Which pressure gives TiSnPb2O6 (P4mm) the minimum direct gap we want?

For TiSnPb2O6 (P4mm), which pressure gives a minimum direct gap of 2.494 eV, within 0.005 eV? I find out by running LAK calculations in VASP. You can choose among 0, 3, 6 and 12 GPa, since these are the settings at which runs can be done.

The first calculation is at 6 GPa. It gives 2.469 eV. The result falls short of the target, and a single run gives no direction. I therefore try 0 GPa, which yields 2.526 eV.

I fit a straight line to the last two runs and read off about 3.4 GPa. The run at 3 GPa, the nearest available setting, gives 2.493 eV. The result lies within the tolerance, so I am done after three runs.